## Search over strain along [100] under uniaxial stress for a wanted mean nearest-neighbour distance of MgZn3O4 (Amm2)

The mean nearest-neighbour distance of MgZn3O4 (Amm2) is to reach 1.945 Å within 0.001 Å. The strain along [100] under uniaxial stress needed is found by calculations with PET-OMAD-S in UPET 0.3.1. Runs are possible only at -2, -1, 0, +1 and +2 %.

Run 1 at 0 %: 1.943 Å.

It is known that stretching a crystal usually moves its atoms apart. With the value too low, this favours +1 %, which gives 1.945 Å. That matches 1.945 Å within tolerance, and the search stops here, after two runs.